## Which of the crystals that contain tellurium comes closest to the wanted minimum direct gap

Among 10 crystals that contain tellurium, one is sought whose minimum direct gap equals 0.62 eV to within 0.05 eV. Candidates are calculated one by one with r2SCAN in VASP 6.6.1. The structures used here are those obtained by relaxation with PBEsol. The mean atomic mass of each candidate is already known and is listed below.

```
candidate           mean atomic mass (u)
MgZnHg3Te5 (Imm2)                 132.95
Mg2ZnCdTe4 (Cm)                    92.10
RuTe2 (Pnnm)                      118.76
Ge3SnTe4 (Pm)                     105.88
ZnCd3Te4 (Cm)                     114.13
NaInTe2 (I4/mcm)                   98.25
LiIn2AgTe4 (I-4)                  106.86
CdPb2Te3 (P-3m1)                  151.60
BiSbTe2Se (C2)                    132.98
Zn2Be3Cd2Te7 (R3m)                 91.13
```

For crystals that contain tellurium, earlier results indicate that the minimum direct gap is mostly smaller where the mean atomic mass is higher. This serves as a guide.

1. The search starts with ZnCd3Te4, which gives 1.36 eV.
2. The result exceeds the target. The next candidate should have a higher mean atomic mass, and BiSbTe2Se, at 132.98 u, is chosen. It yields 0.65 eV.

The result matches the target of 0.62 eV within the tolerance. This crystal is the one looked for.